Target: a transverse strain of -0.20 % for Mo2TeSeS2 (P3m1), within 0.04 %. The setting varied is strain along [11-20] under uniaxial stress, and each run is carried out with PBE+D3(BJ) in VASP 6.6.1. The permitted settings are fixed at -2, -1, +1 and +2 %, and no other values can be requested.

At -1 %, the initial run yields 0.18 %. At this point the result is too high. It is known that a crystal that is stretched in one direction usually shrinks across it, so the search moves to +2 %, obtaining -0.37 %. A linear estimate from the last two results puts the target at roughly +1.1 %, so the next run is at +1 %. It gives -0.18 %. With this value inside the tolerance, the workflow finishes.